On the biaxial strain in the (110) plane required for a given mean nearest-neighbour distance in AlAgSe2 (I-42d)

Using CP2K and PBE+D3(BJ), a series of runs was performed on AlAgSe2 (I-42d) to locate the biaxial strain in the (110) plane at which its mean nearest-neighbour distance equals 2.4373 Å within 0.0020 Å. The setting may take the values -3, -1.5, 0, +1.5 and +3 % and no others.

A first calculation at 0 % gives a value of 2.4620 Å. So far the value is too high. It is known that stretching a crystal usually moves its atoms apart. The search therefore continues with -3 %, and the result is 2.4364 Å. The tolerance is satisfied with this run, which concludes the search after two runs. If the results are interpolated, the exact value of 2.4373 Å is expected at about -2.89 %.